Matching a required longitudinal speed of sound within a set of crystals of space group Cm

Which of 9 crystals of space group Cm has a longitudinal speed of sound of 6.1 km/s, within 0.1 km/s? Candidates were calculated one at a time using GFN1-xTB in tblite.

For all candidates, the mean atomic mass was available beforehand, as listed below.

```
candidate	mean atomic mass (u)
Al3Ga2InP6	43.4
AlGa6As5P2	63.0
Al5Ga3As7P	56.2
Si3GeSn4	79.0
Al7Ga2As6P3	48.4
Al4As3P	45.5
B6PN5	13.8
Al3Ga2InAs5P	61.7
Si7Ge4Sn3	60.2
```

The choice was guided by earlier results for crystals of space group Cm, among which a higher mean atomic mass mostly went with a lower longitudinal speed of sound.

The first candidate was Al5Ga3As7P, with a longitudinal speed of sound of 5.0 km/s. Since the value fell short of the target, Al4As3P was chosen for its lower mean atomic mass of 45.5 u. The result was 5.6 km/s. Drawing a straight line through the last two points gave a mean atomic mass of about 36.6 u. Al3Ga2InP6, with 43.4 u, was nearest among those left and yielded 6.1 km/s. The requirement was met, and no further crystals were examined.